# A crystal with the wanted density among crystals that contain iridium

This entry follows a search through 13 crystals that contain iridium for a density of 15.048 g/cm³, within 0.300 g/cm³. Each candidate is calculated in turn with MACE-MPA-0, using MACE 0.3.16.

The candidates and their known values of mean atomic mass are listed below.

| candidate | structure | mean atomic mass (u) |
|---|---|---|
| FeCoIrSi | F-43m | 84 |
| Co9Rh2Ir | P-62m | 77 |
| Al2PtIr | P4/mmm | 110 |
| PtIr3 | P2/m | 193 |
| VIrRuGe | P4mm | 104 |
| Co2Ir2Ru | I4/mmm | 121 |
| IrS2 | rutile | 85 |
| CuAgIrMo | P3m1 | 115 |
| LiIn2Ir | Heusler | 107 |
| Al2Ir | P4/mmm | 82 |
| Al5Ir | C2/m | 55 |
| ZnGaCuIr | I-4m2 | 98 |
| CoNi2Ir3Si3 | P3m1 | 93 |

For crystals that contain iridium, earlier results point to a rule: a higher mean atomic mass usually means a higher density. That guides the choice of candidates.

Starting with CuAgIrMo, we get 12.566 g/cm³.

Too low. We move to a higher mean atomic mass and try Co2Ir2Ru (121 u), which gives 15.243 g/cm³.

That fits, so the search stops with this crystal.